Among 12 crystals that contain silicon, a crystal with a static permittivity of 10.83, within 0.60, was sought. Candidates were calculated one after another using PBE in VASP. The following values of minimum direct gap, one per candidate, came from earlier calculations.

```
candidate     structure  minimum direct gap (eV)
SiC               P-6m2                      2.8
TiSi3O8            Immm                      1.7
Si2CO6               C2                      6.2
HfSiC2              R3m                      1.3
Si3GeO8              C2                      4.7
SiCO4             F-43m                      5.8
SiGe2SnO8            P2                      1.8
Ca2SiO4          I4/mmm                      5.1
HfSiGe2O8            P2                      2.8
Mg4HfSiO8          C2/m                      3.4
SiC            wurtzite                      3.9
ZrPtSi     half-Heusler                      1.9
```

Earlier results for crystals that contain silicon showed that those with a larger minimum direct gap mostly had a lower static permittivity. This guided the choice of candidates.

HfSiGe2O8 was calculated first and gave 18.38. Since the last result exceeded the target, Si3GeO8 was tried next, as its minimum direct gap of 4.7 eV was larger. It gave 4.39. A straight line through the last two results gave about 3.8 eV for the minimum direct gap at the target. The candidate left closest to this was SiC (wurtzite), at 3.9 eV, and it gave 10.56. This crystal was accepted as the one sought, which ended the search.